Find the biaxial strain in the (001) plane at which HfTiN (Cmmm) has a mean nearest-neighbour distance of 2.101 Å, within 0.003 Å. The runs use PET-MAD-S 1.6 in UPET. The search is restricted to -1.5, 0, +1.5 and +3 %, since no other settings can be run.

At 0 %, the first run gives 2.129 Å. So far the result is too high, and stretching a crystal usually moves its atoms apart. This points to −1.5 %, which gives 2.100 Å.

This matches 2.101 Å within the tolerance, which ends the search. An interpolation between the runs gives about −1.45 % for exactly 2.101 Å.